The goal is a maximum zone-centre phonon frequency without LO shift of 465 cm⁻¹ for Si3Ge (P-4m2), with a tolerance of 2 cm⁻¹, and the setting we vary is the biaxial strain in the (100) plane. Each run is a PBE calculation in VASP. We can only run the calculation at a fixed set of settings, namely -3, -1.5, 0, +1.5 and +3 %.

At +3 %, the first calculation comes out at 462 cm⁻¹.

So the opening run was at the edge of the range, and it gave too low a value. There is no room to go further out, which means every remaining candidate is on one side. We take +1.5 % next and get 470 cm⁻¹.

The search stops with no setting found. The two neighbours +1.5 % and +3 % bracket the target, 465 cm⁻¹, but both results are outside the tolerance. We report +3 % as the closest, at 462 cm⁻¹, and note that a straight line between the two results reaches the target at about +2.4 %.